### Finding the biaxial strain in the (0001) plane that gives ScAlO3 (R3c) a specified density

At which biaxial strain in the (0001) plane does the density of ScAlO3 (R3c) come to 3.86 g/cm³, within 0.01 g/cm³? Calculations with PBE, carried out in VASP, are used to answer this. Calculations can be carried out only at the following settings: 0, +1, +2 and +3 %.

A first run is made at +1 %. It gives 3.91 g/cm³.

With the value too high, the choice of the next setting follows from physics: stretching a crystal usually lowers its density. The run at +2 % gives 3.86 g/cm³.

This result is acceptable within the tolerance, which ends the search.